### Selecting one of the films that contain copper by its electron affinity

Which of 10 films that contain copper has an electron affinity of 4.33 eV, within 0.07 eV? The electron affinity is calculated for one candidate at a time, with PBEsol in VASP 6.6.1.

For each candidate, the band gap was calculated earlier. These values appear below.

| candidate | crystal structure | film | band gap (eV) |
|---|---|---|---|
| TaCuO3(11-20) | R-3c | 5.2 Å | 2.003 |
| Ba2CuP2O8(001) | – | 13 Å, O at the surface | 0.453 |
| NbCuO3(11-20) | R-3c | 10.3 Å | 0.897 |
| ScCuS2(11-20) | P3m1 | 5.6 Å | 0.907 |
| LuZnCuAs2(11-20) | P3m1 | 4.0 Å | 1.127 |
| ScAlCu2O4(010) | C2/m | 4.5 Å | 1.826 |
| InCuTe2(110) | I-42d | 8.7 Å | 0.785 |
| Cu2S(001) | P4_32_12 | 7.8 Å | 0.947 |
| SrCuSb(11-20) | P6_3/mmc | 8.9 Å | 0.794 |
| Cu2BrCl(010) | Pmc2_1 | 19.9 Å | 0.802 |

Earlier results for films that contain copper suggest a rule. A larger band gap mostly comes with a smaller electron affinity. Candidates were chosen with this in mind. First, NbCuO3(11-20) is tried. It gives an electron affinity of 4.78 eV. The result is above the target. So the next candidate has a larger band gap: LuZnCuAs2(11-20), at 1.127 eV. It gives 3.46 eV. From the last two results, a linear estimate gives a band gap of about 0.975 eV. The next candidate is Cu2S(001), with 0.947 eV. It gives 3.75 eV. This lies below the target. A smaller band gap is needed. ScCuS2(11-20) has 0.907 eV and gives 4.04 eV. Of the values computed in four runs, the one for ScCuS2(11-20) (4.04 eV) came closest. By those results and the search rule, the wanted crystal should have a band gap between 0.897 eV and 0.907 eV. No untried candidate falls there, so the search ends without a result.